Runs with HSE06+D3(BJ) in the unnamed code are used to find the pressure at which H2C6S2I2O (P-1) reaches a volume per atom of 15.11 Å³. A deviation of up to 0.10 Å³ is accepted. We can run at 0, 1.5, 3 and 4.5 GPa. No other settings are possible.

First run: at 4.5 GPa, the value is 13.80 Å³. The current value is too low. The next setting follows from physics, because pressure lowers the volume per atom. We choose 1.5 GPa. It yields 15.17 Å³. This result meets the target. The search stops after two runs. Exactly 15.11 Å³ would fall at about 1.63 GPa, interpolated between the runs.